Calculations with PBEsol in VASP are used to identify which of 14 films that contain lead has an electron affinity of 6.94 eV, within 0.06 eV. The candidates are treated one at a time. Earlier calculations provide the band gap for each candidate, as given in the following table.

| candidate | crystal structure | film | band gap (eV) |
|---|---|---|---|
| PbSnS2(010) | Amm2 | 8.2 Å | 1.008 |
| PbCl2(010) | Pnma | 4.5 Å | 3.137 |
| SnPb4Se3S2(11-20) | R-3m | 4.2 Å | 1.374 |
| Pb3Te2Se(10-10) | P-3m1 | 15.5 Å | 0.534 |
| SnPb4TeS4(11-20) | R3m | 4.2 Å | 1.395 |
| Pb5TeSe4(11-20) | R-3m | 4.4 Å | 1.426 |
| PbClF(100) | P4/nmm | 6.1 Å | 3.284 |
| MgPbS2(010) | Pmmn | 11.4 Å | 1.486 |
| PbO2(100) | Pbcn | 5.1 Å | 0.516 |
| Cd2PbS3(100) | Imm2 | 8.4 Å | 1.769 |
| BaPbTe2(110) | – | 10 Å, Pb at the surface | 0.787 |
| Pb4SeS3(10-10) | R-3m | 3.6 Å | 0.754 |
| Ca2PbO4(010) | Pbam | 4.9 Å | 1.876 |
| HgPbS2(11-20) | R3m | 8.2 Å | 1.391 |

The choice is guided by earlier results for films that contain lead, in which those with a larger band gap mostly have a smaller electron affinity.

For SnPb4TeS4(11-20), the first candidate, the calculated electron affinity is 3.24 eV. This is too low, so a crystal with a smaller band gap is taken next: PbO2(100), whose band gap is 0.516 eV. It gives 6.94 eV. This identifies the crystal sought, after two runs.